### Finding the pressure at which Na3Sb (P6_3/mmc) reaches a target volume per atom

The volume per atom of Na3Sb (P6_3/mmc) is to be brought to 22.56 Å³, within 0.30 Å³. The required pressure is found by runs with PBE+D3(BJ), done in SIESTA 5.4.2. No settings other than 0, 2, 4, 6 and 8 GPa can be used for the runs.

At 0 GPa, a first value of 28.04 Å³ is obtained.

4 GPa is chosen next. The reason is that the current value is too high and pressure lowers the volume per atom. The run at 4 GPa gives 24.44 Å³.

A straight line through the last two results points to about 6.1 GPa. The closest available setting, 6 GPa, gives 23.29 Å³.

From a linear estimate, the target is expected near 7.3 GPa. So 8 GPa is used, as the closest setting. The result is 22.38 Å³.

The result is close enough to 22.56 Å³, and the search is complete.